### Tuning the lattice parameter a of In6As5P (Cm) by share of In replaced by Al

Using UPET 0.3.1 with PET-OMat-S, runs at several values of the share of In replaced by Al are made until the lattice parameter a of In6As5P (Cm) is within 0.030 Å of 7.167 Å. Runs are available only at the following settings: 0, 33.3, 66.7, 83.3 and 100 %.

The first run, at 33.3 %, gives 7.331 Å. That is too high. One run does not show which way to go, so a second run follows at 0 %. It gives 7.536 Å. Drawing a straight line through the last two results puts the target near 60 %. The closest setting on offer is 66.7 %, and it gives 7.154 Å. So the answer is 66.7 %, which gives 7.154 Å. It took three runs to get there.